Candidates are calculated one after another until one has a Young's modulus of 65 GPa, within 10 GPa. The pool holds 12 crystals that contain zirconium. The method is PET-MAD-S 1.6 in UPET 0.3.1. Each candidate has a mean nearest-neighbour distance from earlier calculations. These values are collected in the table.

```
candidate,structure,mean nearest-neighbour distance (Å)
Zr2Nb3N5,R-3m,2.234
ZrSi2C3,P6_3mc,1.931
ZrAg,P4/mmm,3.029
Na2Zr3Cl8,R3m,2.654
ZrCdAu6Se6,R3,2.521
Zr3TaSi2Ge2,Pm,2.605
Zr2HfTiN4,C2/m,2.218
Zr3Ti3C2N4,Cm,2.186
ZrHfTiN3,P3m1,2.205
Zr5Bi4,P6_3/mcm,2.990
Zr2HfW3N6,P3,2.104
ZrPN3,Amm2,1.736
```

This search draws on earlier results for crystals that contain zirconium. In those, the Young's modulus was mostly lower when the mean nearest-neighbour distance was larger. The next candidate is chosen accordingly. The first candidate is ZrHfTiN3. Its Young's modulus comes out as 348 GPa. The target is lower. Hence Zr5Bi4 is tried, whose mean nearest-neighbour distance is larger at 2.990 Å. Its value is 104 GPa. The value is too high. The search moves to a larger mean nearest-neighbour distance. For ZrAg, with 3.029 Å, the result is 69 GPa. This result meets the target of 65 GPa. The search ends with this crystal.